Among 11 sheets that contain sulfur, a crystal with an electron affinity of 4.38 eV, within 0.06 eV, is sought. Calculations with HSE03 in VASP are carried out for one candidate after another. Prior to these calculations, all structures were relaxed with PBE+D3(BJ). For each candidate, the band gap had already been calculated. These values are collected in the table below.

```json
[
  {"candidate": "Bi2S3", "form": "single layer", "band gap (eV)": 1.590},
  {"candidate": "HfSeS", "form": "4 layers", "band gap (eV)": 1.113},
  {"candidate": "MoS2", "form": "turned 180°, S over S", "band gap (eV)": 1.984},
  {"candidate": "WS2", "form": "5 layers", "band gap (eV)": 1.392},
  {"candidate": "Hf2TiS6", "form": "2 layers", "band gap (eV)": 1.111},
  {"candidate": "GaInSeS", "form": "4 layers", "band gap (eV)": 1.441},
  {"candidate": "PtS2", "form": "4 layers", "band gap (eV)": 0.757},
  {"candidate": "InS", "form": "turned 180°, S over a hollow", "band gap (eV)": 2.034},
  {"candidate": "GeSeS", "form": "2 layers", "band gap (eV)": 0.338},
  {"candidate": "Sb2S3", "form": "single layer", "band gap (eV)": 1.776},
  {"candidate": "Hf2TiSnS8", "form": "single layer", "band gap (eV)": 1.286}
]
```

For sheets that contain sulfur, earlier results indicate that the electron affinity mostly falls as the band gap rises. Candidates were therefore chosen on this basis.

1. The calculation for the first candidate, GeSeS, yields 5.86 eV.
2. Since the value is too high, a candidate with a larger band gap is chosen. Bi2S3 (1.590 eV) gives 5.18 eV.
3. The last value lies above the target. Moving to a larger band gap, InS (2.034 eV) is calculated, and 4.40 eV is obtained.

The target of 4.38 eV is matched within the tolerance by this crystal, and the search was closed after three runs.